Looking through films that contain molybdenum for the right surface energy

We have 9 films that contain molybdenum and want one whose surface energy is 3.47 J/m², give or take 0.10 J/m². The surface energy is calculated with the unnamed plane-wave code at the r2SCAN+rVV10 level, one crystal at a time. Earlier calculations provide the following values of the mean nearest-neighbour distance for the candidates.

\begin{tabular}{lrrr}
\hline
candidate & crystal structure & film & mean nearest-neighbour distance (Å) \\
\hline
ZnMoO4(001) & P2/c & 9.7 Å & 1.814 \\
NbWMo2(010) & Cmm2 & 6.8 Å & 2.704 \\
BaMoO4(001) & I4\_1/a & 6.3 Å & 1.923 \\
TaWMo(100) & I4mm & 6.4 Å & 2.615 \\
MoPbO4(001) & I4\_1/a & 9.2 Å & 1.899 \\
MoGeO2(11-20) & R-3m & 5.6 Å & 2.023 \\
WMoN2(11-20) & P3m1 & 7.3 Å & 1.981 \\
Ta3WMo2(110) & P4/mmm & 9.0 Å & 2.727 \\
Ti3Al2Mo(10-10) & P-3m1 & 11.6 Å & 2.668 \\
\hline
\end{tabular}

Among films that contain molybdenum, a larger mean nearest-neighbour distance has mostly gone with a higher surface energy in earlier results, and this helps us decide what to try next.

1. The search starts with BaMoO4(001), for which we obtain 0.54 J/m².
2. That falls short of the target, so we choose a candidate with a larger mean nearest-neighbour distance, namely NbWMo2(010) at 2.704 Å. The calculation gives 3.41 J/m².

That is close enough to the target of 3.47 J/m², so the search ends with this crystal.